At which biaxial strain in the (10-10) plane does the density of Co4Si3Ge (R3) come to 7.472 g/cm³, within 0.020 g/cm³? We answer this with MACE-MPA-0 calculations in MACE. The available settings are -3.6, -2.4, -1.2 and 0 %. No others can be used.

A run at 0 % comes first. It returns 7.319 g/cm³. The value so far is too low. We know that stretching a crystal usually lowers its density. The next setting is therefore −2.4 %. It gives 7.524 g/cm³. The results at −2.4 % and 0 % bracket the target. We try −1.2 %, which lies in between. The value is 7.424 g/cm³. No available setting meets the target of 7.472 g/cm³. It falls between the results for −2.4 % and −1.2 %. These two settings are neighbours. Neither is close enough. The nearer one is −1.2 % at 7.424 g/cm³. Linear interpolation puts the target near −1.8 %.